**Ti3Co4Ag (C2/m): setting the lattice parameter a with the share of Ti replaced by Nb**

Using PET-OMat-S in UPET 0.3.1, we look for the share of Ti replaced by Nb that brings the lattice parameter a of Ti3Co4Ag (C2/m) to 7.37 Å, with a tolerance of 0.01 Å. The available settings are limited to 0, 33.3, 66.7, 83.3 and 100 %.

At 66.7 %, the first calculation yields 7.44 Å. Since the value is too high and one run shows no direction, we add a run at 33.3 %. It comes out at 7.37 Å. This is close enough to the target, and no further runs are needed.